I looked for the strain along [0001] under uniaxial stress at which Ta2Mo2CN3 (P3m1) has a mean nearest-neighbour distance of 2.1939 Å, allowing 0.0005 Å either way, and used r2SCAN in VASP for every run. Runs can be done at -1, -0.5, 0, +0.5 and +1 % and at no other setting.

The first run, at 0 %, gave 2.1963 Å. The current value is too high. Stretching a crystal usually moves its atoms apart, so I chose −1 % as the next setting. It gave 2.1914 Å.

Drawing a straight line through the last two results, I expected the target near −0.49 %. The closest setting I could use was −0.5 %, which gave 2.1938 Å. Since this lies within the tolerance, no further runs were needed. The search took three runs in total.